Goal for Si5SnC6 (P3m1): find the biaxial strain in the (0001) plane that gives a band gap of 1.021 eV, to within 0.010 eV. Runs are done in CP2K at the PBE+D3 level. The crystal structures were relaxed beforehand with PBE. The available settings are 0, +0.75, +1.5 and +2.25 %, and no others can be run.

The first setting tried is 0 %, which gives 0.770 eV. Too low on the first run, which already used an extreme setting. The remaining choices all lie on one side. Trying +1.5 %: 0.942 eV.

A straight line through the last two runs reaches the target at about +2.19 %. The nearest available setting is +2.25 %, which gives 1.014 eV. This meets the target of 1.021 eV. Search ends.